At which strain along [100] under uniaxial stress does the volume per atom of Ag4SiGeS6 (P1) reach 20.990 Å³, within 0.010 Å³? We answered this with calculations using PBEsol in VASP. Calculations are available only at -2, -1, 0, +1 and +2 %, so the answer is limited to these settings.

We started at +1 %, which gives 21.022 Å³. So far the result is too high. Because stretching a crystal usually gives it more volume, the search continued with 0 % and obtained 20.954 Å³. No setting meets the tolerance. The target of 20.990 Å³ lies between the results at the neighbouring settings 0 % and +1 %, but neither is close enough. The nearest is +1 %, with 21.022 Å³, and a straight line between the two results reaches the target at about +0.5 %.